Calculations with LDA in the unnamed plane-wave code are used to find the biaxial strain in the (11-20) plane at which the mean nearest-neighbour distance of MgCN2 (R-3m) comes to 1.4519 Å, within 0.0008 Å. Runs are possible at -1.5, -1, -0.5 and 0 % and at no other settings.

A first run was made at 0 %, giving 1.4577 Å. It is known that stretching a crystal usually moves its atoms apart. As the current value is too high, -1 % is chosen for the next run, and a value of 1.4501 Å is obtained. The target lies between the results at -1 % and 0 %, so -0.5 % was tried next. It gave 1.4539 Å. No available setting meets the tolerance. The results for the neighbouring settings -1 % and -0.5 % enclose the target of 1.4519 Å, and the closer of the two is obtained with -1 %, at 1.4501 Å. Linear interpolation between them places the target at about -0.76 %.